Search for the strain along [11-20] under uniaxial stress that gives Hf2Mo2CN3 (P-6m2) the wanted density

The aim is to find the strain along [11-20] under uniaxial stress at which Hf2Mo2CN3 (P-6m2) has a density of 11.409 g/cm³ (within 0.020 g/cm³), using PBEsol calculations carried out with VASP. Only the settings -3, -1.5, 0, +1.5 and +3 % were accessible in the calculations.

Starting at 0 %, the calculation yields 11.512 g/cm³. The value obtained so far is too high. Since stretching a crystal usually lowers its density, the next run uses +3 %, which gives 11.329 g/cm³. The linear estimate based on the last two runs is about +1.7 %. Running at the nearest available setting, +1.5 %, yields 11.419 g/cm³. With this value inside the tolerance, the search is complete.